The aim of this numerical experiment is to find the thickness of a film with (110) faces at which the ionisation energy of LiCl (rock salt) reaches 6.628 eV, within 0.006 eV, using PBEsol calculations in GPAW 26.7.0. The setup permits computations at 5.4, 9, 12.6 and 16.1 Å, and no further settings are included in the series.

The first run, at 5.4 Å, gives 6.310 eV. With the first run placed at the outermost setting and its result below the target, every remaining candidate lies on one side. The next step is 9 Å, and it gives 6.560 eV. Moving on in the same direction, as the last step did not go far enough, we calculate at 16.1 Å and obtain 6.628 eV. Since this falls inside the tolerance, the search ends, after three runs in total.